The question here: at what biaxial strain in the (001) plane does the density of Nd2Ir2O7 (Fd-3m) reach 8.83 g/cm³, within 0.02 g/cm³? We answer it with SevenNet-l3i5 calculations in SevenNet. Only the settings 0, +1.5, +3 and +4.5 % can actually be computed here.

The first run, at 0 %, gives 9.08 g/cm³.
So far the result is too high. We know that stretching a crystal usually lowers its density. That points us to +3 %, and this run gives 8.83 g/cm³.
That meets the target, so we stop after two runs.